**Matching a wanted formation energy among crystals that contain potassium**

Among 10 crystals that contain potassium, one is sought whose formation energy is -0.820 eV/atom, within 0.100 eV/atom. Each candidate is calculated in turn, using PBEsol in the unnamed plane-wave code. The table below lists the volume per atom of each candidate. These values come from earlier calculations.

| candidate | volume per atom (Å³) |
|---|---|
| K4ZrCO6 (Imm2) | 17.5 |
| K2SiF6 (Fm-3m) | 14.7 |
| KLi2AsO4 (I-42m) | 12.4 |
| ThKCuS3 (Cmcm) | 24.3 |
| K2NbRuO6 (Fm-3m) | 12.0 |
| KAlTe2 (I4/mcm) | 31.1 |
| K3Li3Bi2 (P-6m2) | 33.3 |
| KBiS2 (R-3m) | 26.6 |
| KZnInH6 (P-6m2) | 14.9 |
| KSrZr2O6 (P4/mmm) | 14.3 |

Earlier work on crystals that contain potassium gives a rule. A larger volume per atom mostly means a higher formation energy. The search follows this rule.

First, KLi2AsO4 is calculated. The result is -1.871 eV/atom. This lies below the target. A crystal with a larger volume per atom is tried next: K4ZrCO6, at 17.5 Å³. The result is -2.043 eV/atom. The result for K4ZrCO6 goes the wrong way. The volume per atom is therefore not the only factor. The search continues. Since the value is too low, we look for a larger volume per atom. KBiS2, at 26.6 Å³, gives -0.840 eV/atom. This crystal fits. Three runs were made in all.